Finding the biaxial strain in the (001) plane that gives Si11Sn (C222) a chosen strain normal to the plane

This section asks what biaxial strain in the (001) plane brings the strain normal to the plane of Si11Sn (C222) to 1.0 %. A tolerance of 0.2 % applies, and the calculations use SevenNet-0 in SevenNet. No settings other than -1.6, -0.8, +0.8 and +1.6 % can be run.

A first run at +1.6 % gives -1.7 %.

Because a crystal that is stretched in a plane usually gets thinner across it, the search can respond to a value that is too low in a definite way. It continues with +0.8 %. That run gives -0.9 %.

The last two runs define a straight line that meets the target at roughly -1.10 %. The setting -0.8 % lies closest to this. It gives 0.9 %.

This meets the target of 1.0 % within the tolerance. Three runs were needed in total.